I want the share of Ti replaced by Co at which Ti (fcc) has a volume per atom of 14.4 Å³, to within 0.3 Å³. The runs are PBEsol calculations in VASP. The settings available to me are 0, 25, 50 and 100 %, and no others.

At 100 % the first run gives 10.4 Å³. The first run already sat at an end of the available settings and gave a value that is too low. Only one direction is left to try. I took 50 %, which gives 12.6 Å³.

Taking the last two points as a straight line puts the target at roughly 9 %, so I go to 0 %, the nearest setting. It gives 16.6 Å³. The linear estimate from the last two runs is about 28 %. Nearest setting available: 25 %. Result: 14.5 Å³. The result matches the target of 14.4 Å³ closely enough, so I end the search.

I list the runs above again in the table, in the order in which they were made.

```json
[
  {"share replaced (%)": 100, "volume per atom (Å³)": 10.4},
  {"share replaced (%)": 50, "volume per atom (Å³)": 12.6},
  {"share replaced (%)": 0, "volume per atom (Å³)": 16.6},
  {"share replaced (%)": 25, "volume per atom (Å³)": 14.5}
]
```